Problem: 11 crystals of three elements are candidates for a band gap of 1.153 eV, within 0.200 eV. We calculate them one by one with G0W0@PBEsol in VASP. The geometries come from an earlier relaxation with another method, PBEsol.

The table below lists the mean atomic mass of each candidate, known in advance.

| candidate | mean atomic mass (u) |
|---|---|
| LiPN2 (I-42d) | 16.48 |
| NbFeSb (half-Heusler) | 90.17 |
| ZrSiO4 (P-4m2) | 30.55 |
| CaBe2P2 (P-3m1) | 24.01 |
| BaMg2As2 (P-3m1) | 67.16 |
| NaLi3Br4 (Pm-3m) | 45.43 |
| K2HF (P4/mmm) | 24.55 |
| Sc2InN3 (P-3m1) | 41.13 |
| Ca3AsCl3 (Pm-3m) | 43.07 |
| Si3GeO8 (C2/m) | 23.74 |
| BaLiAs (P-6m2) | 73.06 |

Earlier results for crystals of three elements show mean atomic mass and band gap mostly moving in opposite directions: a higher mean atomic mass, a smaller band gap. The next candidate is chosen accordingly. We start with BaMg2As2: 1.653 eV. The result is above the target, so we move to a higher mean atomic mass and take BaLiAs, at 73.06 u. Result: 1.087 eV. Its value matches 1.153 eV within the tolerance, so this is the crystal looked for.